At which biaxial strain in its plane does the work function of VWS4 (single layer) come to 5.835 eV, to within 0.007 eV? Calculations with PBEsol in GPAW are used to answer this. Calculations are available only at the following settings: -3, -1.5, 0, +1.5 and +3 %.

The search begins at 0 %, where the result is 5.877 eV.
This is above the target. Since a single run does not show which direction to take, a second run is made at -3 %. It gives 5.830 eV.
The result is within the tolerance, so no further run is needed. In total, two runs were made.
If the runs are interpolated, a value of precisely 5.835 eV corresponds to a setting of approximately -2.68 %.